Data on Zr2HfTiO8 (P-1): density versus biaxial strain in the (001) plane

The aim here is to find the biaxial strain in the (001) plane at which the density of Zr2HfTiO8 (P-1) reaches 5.95 g/cm³ within 0.02 g/cm³, using MACE-MPA-0 calculations in MACE 0.3.16. Runs are available at -3, -1.5, 0, +1.5 and +3 % and at no other settings, which means the setting in question can only be one of these.

A first calculation at +1.5 % yields 5.84 g/cm³.

It is known that stretching a crystal usually lowers its density. With the current value too low, this pointed the search toward 0 %, and the run there gave 5.95 g/cm³. That is close enough to 5.95 g/cm³ to fall within the tolerance, and no further runs were needed.